At which strain along [010] under uniaxial stress does the minimum direct gap of W3MoSe4S4 (Pm) come to 1.214 eV, within 0.005 eV? This was determined from PBE+D3(BJ) calculations in GPAW. Calculations can be carried out at -1.5, -0.75, 0, +0.75 and +1.5 % only.

Starting at 0 %, the result is 1.191 eV. This is too low, and from one run the direction to go is not known, so a second run is made at +1.5 %. It gives 1.231 eV. A straight line through the last two runs reaches the target at about +0.86 %. The nearest available setting is +0.75 %, which gives 1.211 eV. With this, the tolerance is satisfied and the search was stopped.